The aim is to find, among 13 crystals that contain ruthenium, one with a density of 8.71 g/cm³, within 0.30 g/cm³. Candidates are calculated one by one with PBEsol in VASP. The mean atomic mass of each candidate is already known:

```
candidate       structure  mean atomic mass (u)
Ti2AlRu3            P-3m1                  71.0
FeRuBi2O6              Cm                  67.1
NbMn2RuO6              R3                  40.0
TiAlRuW             F-43m                  89.9
Co2NiRuSi8             Cm                  41.9
CoRu5               P-3m1                  94.0
Ru4Ge3Pb               R3                 103.7
Ir3RuSi3Ge             R3                 104.3
AlRu              WC type                  64.0
CoPt4Ru2Si2Ge2       P3m1                 113.0
Ru2SiGe           Heusler                  75.7
Ta4CoRu            P4/mmm                 147.3
Al6Ni3PtRu2            Cm                  61.3
```

In earlier results for crystals that contain ruthenium, mean atomic mass and density mostly rise together. A candidate with a higher mean atomic mass is therefore expected to have a higher density.

Ru2SiGe comes first. Its density is 9.74 g/cm³. That is too high, so the next candidate has a lower mean atomic mass: AlRu, at 64.0 u. It gives 7.75 g/cm³. Linear estimate: a mean atomic mass of about 69.6 u. Nearest remaining candidate: Ti2AlRu3, at 71.0 u. Result: 8.56 g/cm³. This crystal meets the target of 8.71 g/cm³, and the search ends after three runs.